For In2AsP (R3m), we look for the biaxial strain in the (0001) plane at which the maximum zone-centre phonon frequency without LO shift equals 284.30 cm⁻¹ to within 0.30 cm⁻¹. Each run uses PBE in CP2K. Runs are possible only at -2, -1, 0, +1 and +2 %, so the answer is limited to these settings.

The search begins at +1 %, which gives 285.03 cm⁻¹. Too high, but a single run does not tell us the direction. At −1 % the result is 292.01 cm⁻¹. The last step went the wrong way, so the next run is at +2 %, on the other side. It gives 284.30 cm⁻¹. The result is close enough to 284.30 cm⁻¹, and no further runs are needed.